Among 14 crystals that contain oxygen, one with a density of 4.15 g/cm³, within 0.10 g/cm³, is to be found. Candidates are calculated one at a time with CHGNet 0.3.0 in the chgnet package. For guidance, the already known mean atomic mass of every candidate is tabulated below.

| candidate | structure | mean atomic mass (u) |
|---|---|---|
| TiWO5 | I4mm | 44.5 |
| Ta2MoO8 | Cmm2 | 53.3 |
| LiHf2FeO6 | Amm2 | 51.6 |
| TiGe3O8 | C2/m | 32.8 |
| Lu2Si2O7 | C2/m | 47.1 |
| Ti3WO8 | C2/m | 38.0 |
| ZrSiGe2O8 | Pm | 32.7 |
| YTi4Cu3O12 | Im-3 | 33.1 |
| SrCaAl2O6 | P4/mmm | 27.8 |
| Al2O3 | C2/m | 20.4 |
| La3Al2FeO9 | P-3m1 | 44.7 |
| Nb2CO | P-6m2 | 53.5 |
| GaCuW2O8 | P2 | 52.4 |
| AgSbO3 | R-3 | 55.5 |

Among crystals that contain oxygen, a higher mean atomic mass has mostly gone with a higher density in earlier results. The choice is guided by this. LiHf2FeO6 is calculated first. Its density comes out as 6.17 g/cm³. The value lies above the target. A lower mean atomic mass is therefore sought, and ZrSiGe2O8, at 32.7 u, gives 5.37 g/cm³. Too high. Next comes Al2O3, whose mean atomic mass is lower (20.4 u). Result: 3.51 g/cm³. Linear estimate: a mean atomic mass of about 24.6 u. Nearest remaining candidate: SrCaAl2O6, at 27.8 u. Result: 4.23 g/cm³. This crystal matches the target, so the search is stopped. Total: four runs.